The question is at which pressure the lattice parameter c of Al2GaInO6 (R3) reaches 13.254 Å, within 0.008 Å. Calculations with PBEsol in Quantum ESPRESSO 7.5 answer it. The set of accessible settings is limited to 0, 2, 4 and 6 GPa.

The search starts at 0 GPa. The result is 13.406 Å. The current value is too high. It is known that pressure usually shortens the lattice parameters. The next setting is chosen on that basis. The run uses 2 GPa. It gives 13.353 Å. Drawing a straight line through the last two runs puts the target at about 5.7 GPa. The run is made at 6 GPa, as close as possible. It gives 13.252 Å. The condition is fulfilled. No further runs are needed.

All runs from this protocol are collected in the following table. They appear in the order of execution.

| pressure (GPa) | c (Å) |
|---|---|
| 0 | 13.406 |
| 2 | 13.353 |
| 6 | 13.252 |